# Finding a suitable estimated Vickers hardness among crystals that contain gallium

Here the question is which of 16 crystals that contain gallium reaches an estimated Vickers hardness of 7.4 GPa, within 0.3 GPa. The candidates are calculated with PET-OMAD-S in UPET, one at a time. For each candidate, the mean nearest-neighbour distance is known from earlier calculations:

| candidate | mean nearest-neighbour distance (Å) |
|---|---|
| Ga3InN4 (P-43m) | 1.985 |
| Ga3InAs2P2 (Pm) | 2.414 |
| Al2Ga4As3P2N (C2) | 2.217 |
| Ga2In4Sb3As3 (Cm) | 2.621 |
| Ga3InP4 (P-4m2) | 2.385 |
| Al4GaIn2As7 (Imm2) | 2.480 |
| AlGa2InAs4 (I-42m) | 2.477 |
| AlGaIn2Sb2As2 (Cm) | 2.569 |
| Ga3InB2P6 (P3m1) | 2.177 |
| AlGa2As2P (Imm2) | 2.391 |
| Ga2AsP (Pmn2_1) | 2.376 |
| Ga6Sb5As (Cm) | 2.582 |
| Al2Ga3BN6 (P3m1) | 1.825 |
| Ga3In2As3N2 (Imm2) | 2.283 |
| Ga3P2N (P3m1) | 2.152 |
| Ga3InAsP3 (P3m1) | 2.395 |

For crystals that contain gallium, a larger mean nearest-neighbour distance has mostly gone together with a lower estimated Vickers hardness in earlier results. We use this to decide which candidate to try.

Our first choice is Al2Ga4As3P2N, and its estimated Vickers hardness turns out to be 6.7 GPa.

That is too low, so the next candidate should have a smaller mean nearest-neighbour distance: Ga3P2N, at 2.152 Å. It gives 7.4 GPa.

With this result the search ends: this crystal is the one that was looked for.